Target for this search: a density of 7.988 g/cm³, within 0.090 g/cm³, among 10 crystals that contain platinum. Candidates are calculated in turn with rev-vdW-DF2 in VASP. Each candidate comes with a known mean atomic mass, listed here.

| candidate | mean atomic mass (u) |
|---|---|
| CrPtTeS (R3m) | 101.68 |
| PtMoTe2Se2 (Pm) | 117.36 |
| PtMoSe4 (P2/m) | 101.15 |
| PtSnTe2S2 (P2/m) | 105.52 |
| Hf2PtS6 (C2/m) | 82.71 |
| VPtTe4 (P2/m) | 126.07 |
| PtMoSe4 (P-3m1) | 101.15 |
| Ni3Pt2Ru3 (P4mm) | 108.68 |
| Pt3TeSe4S (Cm) | 117.86 |
| PtMo3Te3Se5 (P3m1) | 105.05 |

Guiding the choice is a rule from earlier results for crystals that contain platinum: a higher mean atomic mass mostly comes with a higher density. Starting with Hf2PtS6, the calculation gives 6.563 g/cm³. Since the result is too low, PtMoSe4 (P2/m) is chosen next for its higher mean atomic mass of 101.15 u, and it gives 7.927 g/cm³. The search is complete after two runs, since this crystal meets the target.